Search for the strain along [111] under uniaxial stress that gives Mg2Si (antifluorite) the wanted phonon-limited hole mobility at 300 K across the stress

Using Quantum ESPRESSO with PBEsol, a series of runs for Mg2Si (antifluorite) was made to locate the strain along [111] under uniaxial stress that gives a phonon-limited hole mobility at 300 K across the stress of 205.12 cm²/(V s) to within 7.00 cm²/(V s). For the mobility, the bands were fitted to HSE06 in VASP, and the electron–phonon couplings come from a GGA in Quantum ESPRESSO. Only the settings -1.6, -0.8, 0, +0.8 and +1.6 % were accessible in the calculations.

The search begins at 0 %, where the result is 156.48 cm²/(V s).

One value that is too low does not indicate how the setting should change, so +1.6 % is tried next and gives 235.46 cm²/(V s).

Next, +0.8 % is chosen as the available setting nearest to +0.99 %, where a straight line through the last two results meets the target. It gives 205.85 cm²/(V s).

At +0.8 %, the value of 205.85 cm²/(V s) agrees with 205.12 cm²/(V s) within the tolerance.